This entry records a search for the biaxial strain in the (001) plane at which SiGe2 (C2/m) has a maximum zone-centre phonon frequency without LO shift of 501.62 cm⁻¹, to within 1.00 cm⁻¹. All runs use Tersoff in LAMMPS. Calculations could be carried out only at the following settings: -0.5, 0, +0.5 and +1 %.

Starting at -0.5 %, the calculation yielded 503.68 cm⁻¹. Because the first run was made at the extreme setting and its result was too high, the search can proceed in one direction only. The run at +0.5 % followed and gave 492.06 cm⁻¹. Since the results at -0.5 % and +0.5 % bracket the target, 0 % was chosen next. The result was 497.87 cm⁻¹. No available setting gives a result within the tolerance. The two settings on either side of the target of 501.62 cm⁻¹ are -0.5 % and 0 %, and the closer of them is -0.5 %, which gave 503.68 cm⁻¹. Linear interpolation between their results indicates a setting of about -0.32 %.

All runs mentioned so far are summarised below, in the order they were made.

| strain (%) | max. phonon at Γ, no LO shift (cm⁻¹) |
|---|---|
| -0.5 | 503.68 |
| 0.5 | 492.06 |
| 0 | 497.87 |